Candidates from crystals that contain silicon with a required minimum direct gap

Which of 14 crystals that contain silicon has a minimum direct gap of 2.61 eV, within 0.10 eV? To find out, we calculate the minimum direct gap of one candidate after another with HSE06@PBE in GPAW. The crystal structures used here had been relaxed beforehand with PBEsol. Known values of the mean atomic mass for the candidates are collected in this table.

| candidate | structure | mean atomic mass (u) |
|---|---|---|
| SiSn | wurtzite | 73.4 |
| Si2SnC3 | I-4m2 | 35.2 |
| Si2GeSnO8 | Immm | 31.3 |
| SiSn | P3m1 | 73.4 |
| MgAg2SiS4 | I-4 | 49.5 |
| ZrHfSi2O8 | I-4 | 37.8 |
| SiGeSn4O8 | P3m1 | 50.3 |
| SiC | Pnnm | 20.0 |
| Cd2SiGeO6 | R3 | 42.2 |
| Si3SnC4 | Amm2 | 31.4 |
| Si3CO8 | Cmmm | 18.7 |
| Mg4SiGeSn2N8 | P1 | 34.2 |
| ZrSiC2 | R3m | 35.8 |
| Si7Sn | I-42m | 39.4 |

Earlier results for crystals that contain silicon show that those with a higher mean atomic mass mostly have a smaller minimum direct gap. This guides the choice of the next candidate.

The search begins with ZrSiC2. Its calculated minimum direct gap is 1.81 eV. To bring the value up, we go to a lower mean atomic mass. The candidate Si2GeSnO8, at 31.3 u, gives 4.40 eV. Following a straight line through the last two results, the target should lie near a mean atomic mass of 34.4 u. The closest remaining candidate, Mg4SiGeSn2N8 at 34.2 u, gives 3.06 eV. To bring the value down, we go to a higher mean atomic mass. The candidate Si2SnC3, at 35.2 u, gives 2.64 eV. This crystal therefore meets the requirement, which completes the search.